The maximum gap near the Fermi level of point defects in crystals that contain silicon: selection of a crystal with the wanted value

Which of 12 point defects in crystals that contain silicon has a maximum gap near the Fermi level of 4.42 eV, within 0.20 eV? Candidates are calculated one after another with PBEsol in VASP 6.6.1.

The distance to the site's neighbours of each candidate is known from earlier calculations and is listed below.

```
candidate   crystal structure                                          defect  mean distance to neighbours (Å)
SiGe3O8                  P2/m                                        12.5% Cl                            2.561
MgZnSiO4                 Imma                      Cu-doped, cell of 28 atoms                            2.090
LaLuSi2O7                  C2                                          25% Al                            1.763
Si5GeN8                    Pm                                          10% Sb                            2.033
Si2GeSn3N8                 Pm                      Ga-doped, cell of 28 atoms                            1.909
In2Si2O7                 C2/m                      Bi-doped, cell of 33 atoms                            2.071
SiGeO4                   Cmmm  12.5% N, −1% biaxial strain in the (001) plane                            1.849
SiGe2Sn3N8               C2/m                      Ga-doped, cell of 28 atoms                            2.061
Si                    diamond                      In-doped, cell of 54 atoms                            2.511
HfSiO4                  F-43m                      Ga-doped, cell of 24 atoms                            1.811
SiC                      P3m1                      Sb-doped, cell of 40 atoms                            2.067
SiPbC2                   P3m1                      Al-doped, cell of 36 atoms                            2.091
```

In choosing among the candidates, use is made of the observation that, for point defects in crystals that contain silicon, a larger distance to the site's neighbours mostly goes with a smaller maximum gap near the Fermi level.

For Ga-doped SiGe2Sn3N8, the first candidate, the maximum gap near the Fermi level comes out as 1.23 eV.

Since the value is too low, LaLuSi2O7 with 25% Al is calculated next for its smaller distance to the site's neighbours of 1.763 Å. The result is 4.53 eV.

The search among the crystals ends here, since this one fulfils the condition.